Screening of crystals of four elements for a chosen value of the shear modulus

Using SevenNet 0.13.0 at the SevenNet-l3i5 level, I search 9 crystals of four elements for a shear modulus of 27.2 GPa, with a tolerance of 2.0 GPa, calculating one candidate at a time. From earlier calculations, I have the following values of formation energy for the candidates.

```
candidate	structure	formation energy (eV/atom)
Mg4ZrGeO8	C2/m	-2.580
KLaSn2O6	P4/mmm	-2.120
ZrHfPb2O6	P4/mmm	-2.463
NaYSn2O6	P4/mmm	-1.983
La3TiAl2O9	P4/mmm	-3.261
ZnCoPdPt	Pmm2	-0.207
ScInCdO4	R3m	-2.059
Mn2Cd2Te3Se	P3m1	-0.257
Ga3SbAsP	P3m1	-0.263
```

Since earlier results for crystals of four elements mostly pair a higher formation energy with a lower shear modulus, I use the formation energy to pick which candidate to try.

The first candidate is La3TiAl2O9, for which I obtain 90.8 GPa.

The result exceeds the target. I therefore choose Ga3SbAsP, whose formation energy is higher at -0.263 eV/atom, and obtain 28.5 GPa.

I therefore take this crystal as the one I was looking for, since its result meets the target within the tolerance. In total I made two runs.